**Finding the share of Ca replaced by Mg that gives CaS (rock salt) a chosen lattice parameter a**

In this part I wanted to find out at which share of Ca replaced by Mg the lattice parameter a of CaS (rock salt) reaches 5.4686 Å, within 0.0200 Å. To answer this I ran calculations with PET-MAD-S 1.6 in UPET 0.3.1. The settings available to me were 0, 25, 50, 75 and 100 %, and no others.

The first calculation was at 100 %, and the result was 5.2072 Å. Since I had started at one end of the range and the result was too low, I could only move in one direction. I chose 75 % next, and it gave 5.3495 Å. From a linear estimate based on the last two runs, the target should be at about 54 %. I ran the closest available setting, 50 %, and got 5.4819 Å. Because this result is within the tolerance of the target, I did not need any further runs.